Worked exercise: setting the lattice parameter a of Nb2VN3 (P-6m2) through the pressure

For Nb2VN3 (P-6m2), the question was which pressure would bring the lattice parameter a to 2.8464 Å, within 0.0020 Å. Runs with LDA in VASP 6.6.1 were made to settle it. Runs could be carried out only at 0, 4, 8 and 16 GPa, so the search was restricted to these settings.

The first run, at 0 GPa, gave 2.8583 Å.

The result so far was too high. Since pressure usually shortens the lattice parameters, the next run used 4 GPa, which gave 2.8468 Å.

The value was within the tolerance of the target, which ended the search.